We search for the biaxial strain in the (100) plane that brings the volume per atom of AgW6 (Fmmm) to 16.16 Å³ ± 0.03 Å³, using PBE in SIESTA 5.4.2. No settings other than -1.6, -0.8, 0, +0.8 and +1.6 % can be run.

We start at 0 % and obtain 16.45 Å³.
The current value is too high. It is known that stretching a crystal usually gives it more volume. Accordingly, -0.8 % comes next and yields 16.31 Å³.
By a linear estimate, the target lies at about -1.66 %. The next run uses -1.6 %, the nearest available, and gives 16.17 Å³.
This meets the target within the tolerance, which ends the search.